The aim here is an ionisation energy of 5.851 eV for GaP (zinc blende), to within 0.010 eV, by adjusting the thickness of a film with (110) faces. Each trial is a calculation with r2SCAN in GPAW 26.7.0. These calculations start from structures that had already been relaxed, using PBEsol rather than the method applied here. It helps to keep in mind that the calculations cover just 3.8, 9.6, 15.4 and 21.1 Å, and nothing beyond these settings.

We begin at 9.6 Å, which gives 5.596 eV. The value is below the target, but from one run we cannot yet tell which way the setting should change. A second run at 3.8 Å gives 5.847 eV. This is close enough to the target of 5.851 eV, so the search stops after two runs.